# Locating a prescribed formation energy among crystals of space group Cmmm

Which of 11 crystals of space group Cmmm has a formation energy of -0.55 eV/atom, to within 0.10 eV/atom? To answer this, candidates are calculated one after another with PBEsol, using GPAW.

The mean atomic mass of each candidate is already known and is listed in the following table.

| candidate | mean atomic mass (u) |
|---|---|
| TaMn | 117.9 |
| TiSnO4 | 38.4 |
| Sc3AlFe2O9 | 27.8 |
| TaFeTe2O2 | 87.3 |
| Cd3SnSe4 | 96.5 |
| AlIn3Au2 | 127.6 |
| SiGeSn2O8 | 38.8 |
| TiMo3 | 83.9 |
| GaCo2 | 62.5 |
| TiNbO4 | 34.1 |
| ZrHfTi6Si8 | 48.8 |

For crystals of space group Cmmm, a higher mean atomic mass has mostly been accompanied by a higher formation energy in earlier results. This relation is used to direct the search.

The first candidate is AlIn3Au2, whose formation energy comes out as -0.28 eV/atom. The last result is too high, so a crystal with a lower mean atomic mass was taken next: TaMn, with a mean atomic mass of 117.9 u. It gave 0.05 eV/atom. For TaMn, the rule of thumb did not hold: the result moved away from the target. Evidently more than the mean atomic mass is involved, and the search proceeds. Since the value exceeds the target, the next candidate was chosen with a lower mean atomic mass. This is Cd3SnSe4, at 96.5 u, and the result was -0.47 eV/atom. This crystal is therefore the one sought, and the search is concluded after three runs.